Screening crystals of space group P-3m1 for a target band gap

The question addressed here is which of 10 crystals of space group P-3m1 has a band gap of 1.8 eV, within 0.2 eV. The band gap is calculated with HSE06@PBE in GPAW 26.7.0, one candidate at a time. The calculations were performed on structures relaxed beforehand with r2SCAN+rVV10. For all candidates, the mean atomic mass is available beforehand. The values are as follows.

\begin{tabular}{lr}
\hline
candidate & mean atomic mass (u) \\
\hline
Ge2Bi2Se5 & 106.5 \\
HC & 6.5 \\
CdH2O2 & 29.3 \\
Ge2Sb2S5 & 61.0 \\
Ge2Sb2Se5 & 87.1 \\
GeH & 36.8 \\
SiH & 14.5 \\
MgH2O2 & 11.7 \\
Ge2P2Te5 & 93.9 \\
Ge2Bi2Te5 & 133.5 \\
\hline
\end{tabular}

Earlier results for crystals of space group P-3m1 show that those with a higher mean atomic mass mostly have a smaller band gap. This guides the choice of candidates.

Starting with Ge2Sb2Se5, the calculation gives a band gap of 0.5 eV. With the value too low, Ge2Sb2S5 is chosen next for its lower mean atomic mass of 61.0 u. Its result is 0.7 eV. As the value falls short of the target, the next candidate is chosen with a lower mean atomic mass. This is GeH (36.8 u), which yields 1.7 eV. Having reached the target after three runs, the search ends with this crystal.